Find one of 16 crystals that contain gallium whose band gap is 4.0 eV, within 0.2 eV. You compute the candidates one after another using MVS in VASP. You start from structures that were already relaxed with r2SCAN. The table gives the mean atomic mass, already known, for every candidate.

```
candidate      structure  mean atomic mass (u)
Ga2Pd       antifluorite                    82
Ga2CoNi             P4mm                    64
Ga2CoNi           P4/mmm                    64
GaPd           CsCl type                    88
GaAlP2            Pmn2_1                    40
AlGaCu2S4          I-42m                    44
ScGaCu2S4          I-42m                    46
AlGaO3               R3c                    29
GaTlCu2S4          I-42m                    66
Ga5Pd             I4/mcm                    76
GaAl3N4            P-43m                    26
LiGaS2             I-42d                    35
Zr3Ga         Cu3Au type                    86
Al2GaAsP2           P3m1                    43
Al2GaIn2N5           R3m                    42
GaCuO2              R-3m                    41
```

Earlier results for crystals that contain gallium show that a higher mean atomic mass mostly goes with a smaller band gap. We use this to choose the next candidate. The first candidate is Ga5Pd, and its band gap comes out as 0.0 eV. Since the value falls short of the target, AlGaO3 comes next, with a lower mean atomic mass of 29 u. It gives 5.2 eV. Joining the last two results by a straight line, you expect the target at a mean atomic mass of about 40 u. You pick GaAlP2, at 40 u, and get 2.2 eV. A linear estimate from the last two results points to a mean atomic mass near 33 u. The closest remaining candidate is LiGaS2 (35 u), which yields 4.2 eV. The value is close enough to 4.0 eV, so this crystal is the answer.